# Finding the pressure that gives GaRu (CsCl type) its desired phonon-limited resistivity at 300 K

Calculations with r2SCAN, performed in the unnamed code, are used to locate the pressure at which GaRu (CsCl type) has a phonon-limited resistivity at 300 K of 9.7 μΩ cm, within 0.1 μΩ cm. Within this study, a crystal can be computed at 0, 1.5, 3, 4.5 and 6 GPa only.

The search begins at 0 GPa, where the result is 10.6 μΩ cm. With the extreme setting of the first run giving too high a result, every remaining candidate lay on a single side of it. Of these, 1.5 GPa was tried next, and the calculation returned 10.1 μΩ cm.

A straight line through the previous two results meets the target at approximately 2.7 GPa. Running at the nearest available setting, 3 GPa, gives 9.7 μΩ cm. The value is acceptably close to 9.7 μΩ cm, and no further runs are required.